The question addressed here is at which pressure the change in volume per atom of Rh (hcp) reaches −0.6 %, within 0.1 %, and calculations with VASP 6.6.1 at the PBEsol level are used to answer it. Because runs can be performed only at 1.5, 3, 4.5 and 6 GPa, the discussion that follows is confined to these settings.

The first run, at 4.5 GPa, gives −1.5 %.

The first value undershoots, and to learn which way to proceed a run at 6 GPa is added, which gives −1.9 %.

The last two results, joined by a straight line, point to a setting of about 1.1 GPa. The nearest one, 1.5 GPa, gives −0.5 %.

With −0.5 % at 1.5 GPa, the target of −0.6 % is met after three runs.

Taken together, these calculations are summarized below in the order in which they were made.

\begin{tabular}{lr}
\hline
pressure (GPa) & change in volume (\%) \\
\hline
4.5 & -1.5 \\
6 & -1.9 \\
1.5 & -0.5 \\
\hline
\end{tabular}